# Strain along [0001] under uniaxial stress needed for a chosen volume per atom in Si2GeSn (R3m)

Target: a volume per atom of 24.700 Å³ for Si2GeSn (R3m), within 0.010 Å³. I vary the strain along [0001] under uniaxial stress and calculate with GFN1-xTB, using tblite. My choice is limited to -1, -0.5, 0, +0.5 and +1 %.

At 0 % the result is 24.584 Å³. I need to correct a value that is too low. Given that stretching a crystal usually gives it more volume, the setting to try is +1 %. It yields 24.704 Å³. This is close enough to 24.700 Å³. The search ends after two runs. An interpolation between runs puts 24.700 Å³ at about +0.967 %.